For WMoSeS3 (P3m1) I look for the biaxial strain in the (0001) plane that brings the band gap to 1.064 eV within 0.030 eV. The runs are GLLB-SC calculations done in GPAW. The structures used here had been relaxed beforehand with PBE+D3(BJ), not with the method of the calculations themselves. For this question I am restricted to runs at -1.5, -1, -0.5 and 0 %.

I start at 0 % and obtain 1.018 eV.
I began at an extreme setting, and the value came out too low. That leaves the settings on a single side, and of these I take -1 % next. The result is 1.190 eV.
On a straight line through the last two runs the target lies at about -0.27 %, so I go to -0.5 %, the nearest setting on offer. It gives 1.150 eV.
I end the search without a match. Between -0.5 % and 0 %, two neighbouring settings, the result passes 1.064 eV, yet both fall outside the tolerance. Of the two, 0 % comes closest with 1.018 eV. Interpolating linearly, I place the target at about -0.17 %.

For reference, here are all the runs described so far, in the order they were made.

```
strain (%)	band gap (eV)
0	1.018
-1	1.190
-0.5	1.150
```